### B2PN (R3m): finding the biaxial strain in the (0001) plane that gives the wanted minimum direct gap

We look for the biaxial strain in the (0001) plane at which the minimum direct gap of B2PN (R3m) reaches 1.353 eV, within 0.005 eV, and answer this with PBE calculations in VASP. We restrict the search to -0.75, 0, +0.75 and +1.5 %, since the setup allows runs at these settings only.

The first result is 1.363 eV, at −0.75 %. At the outermost setting the first run gives a value that is too high. The remaining candidates all lie on one side, and the next run, with +0.75 %, gives 1.318 eV.

The target lies between the results at −0.75 % and +0.75 %, so we run 0 % next, which lies between them. It gives 1.351 eV. This is within the tolerance, so the search ends.